Target for this search: a Young's modulus of 121.0 GPa, within 2.0 GPa, among 9 crystals of space group P3m1. The candidates are calculated one by one with PBE in VASP 6.6.1. The candidates and their mean nearest-neighbour distance, as obtained in earlier calculations, are as follows.

```
candidate    mean nearest-neighbour distance (Å)
ZrWC                                      2.1978
ZrWSi                                     2.5586
Mg3Zn2CdO6                                2.0100
Al2InP3                                   2.4068
Ga2BAs3                                   2.2857
ScCuTe2                                   2.6695
MgCd3Se4                                  2.6512
AlGa5As2P4                                2.3748
Al2In4As3P3                               2.5228
```

Earlier results for crystals of space group P3m1 show that those with a larger mean nearest-neighbour distance mostly have a lower Young's modulus. This trend guides the choice of candidates here. Starting with MgCd3Se4, the result was 40.1 GPa. The value lies below the target. The next calculation was for Ga2BAs3, which has a smaller mean nearest-neighbour distance (2.2857 Å), and the result was 120.0 GPa. This identifies the crystal in question, and no further candidates were examined.